# Biaxial strain in the (100) plane needed for the target minimum direct gap of HfPtS4 (P2/m)

At which biaxial strain in the (100) plane does the minimum direct gap of HfPtS4 (P2/m) come to 1.04 eV, within 0.01 eV? We answer this with r2SCAN+rVV10 calculations in VASP. Calculations can be run at -3.6, -2.4, -1.2 and 0 % and at no other settings.

At 0 %, the first run gives 1.21 eV. Since the first run, at an extreme setting, came out too high, settings on only one side are left. Next: -1.2 %, giving 1.16 eV. The last two runs, joined by a straight line, point to about -4.1 %. The nearest setting available is -3.6 %, which gives 1.04 eV. This meets the target: -3.6 %, with 1.04 eV, after three runs.